Our aim is to tune the pressure until the mean nearest-neighbour distance of GePb3C2 (Cmc2_1) equals 2.340 Å within 0.004 Å, with every step computed using PBEsol in CP2K. For this question we are restricted to runs at 0, 2, 4 and 8 GPa.

We begin at 0 GPa, where the calculation yields 2.414 Å. The result up to this point is too high. It is known that pressure usually brings the atoms closer together, so the setting has to be shifted accordingly, and with 2 GPa the calculation gives 2.391 Å. A linear estimate from the last two runs places the target at roughly 6.4 GPa, so the next run is at the nearest available setting, 8 GPa. It gives 2.340 Å. The result is close enough to the target value of 2.340 Å to fall within the tolerance, and the search is complete after three runs.

All of the calculations mentioned above appear in the table below, listed in the order in which they were run.

<table>
<tr><th>pressure (GPa)</th><th>mean nearest-neighbour distance (Å)</th></tr>
<tr><td>0</td><td>2.414</td></tr>
<tr><td>2</td><td>2.391</td></tr>
<tr><td>8</td><td>2.340</td></tr>
</table>